At what thickness of a film with (001) faces does the electron affinity of BaSe (rock salt) reach 2.263 eV, within 0.010 eV? This is determined by calculations with PBE in GPAW. The runs are restricted to the settings 6.7, 10, 13.3 and 16.7 Å. Intermediate values cannot be computed.

A first run is made at 13.3 Å. It gives 2.302 eV. This is too high. One run does not show which direction to take, so a second run is made at 16.7 Å. It gives 2.343 eV. Going the other way, to 10 Å, gives 2.256 eV. Since this is within the tolerance, the search is closed, having taken three runs in total.